# Finding the share of As replaced by P that gives LiZnAs (half-Heusler) the wanted bulk modulus

I need the share of As replaced by P at which LiZnAs (half-Heusler) has a bulk modulus of 67.4 GPa, with a tolerance of 0.4 GPa. To find it I ran r2SCAN calculations in the unnamed code at several settings. Runs are available only at 0, 25, 50, 75 and 100 %.

Starting point: 0 %, with a result of 61.1 GPa. I began at one end of the available settings. The value was too low, so the only settings left to try were on one side, and I continued with 25 %. It gave 63.2 GPa. A straight line through the last two runs reaches the target at about 75 %. The nearest available setting is 75 %, which gives 67.6 GPa. The result is within tolerance of the target, so no further runs are needed. Total: three runs.

All runs from the steps above appear below in chronological order.

```
share replaced (%)	bulk modulus (GPa)
0	61.1
25	63.2
75	67.6
```